## Finding the pressure that gives Zn4Se3S (Pmm2) the wanted density

This page tracks a search: what pressure brings the density of Zn4Se3S (Pmm2) to 5.822 g/cm³, to within 0.040 g/cm³? The calculations use rev-vdW-DF2 in VASP. Only 0, 2, 4 and 6 GPa are available as settings for the runs.

At 0 GPa, the first calculation yields 5.316 g/cm³. With the value too low, we turn to 4 GPa, because pressure raises the density. This run gives 5.837 g/cm³.

This meets the target of 5.822 g/cm³ within the tolerance, which ends the search after two runs. To hit 5.822 g/cm³ exactly, interpolation between the runs points to about 3.88 GPa.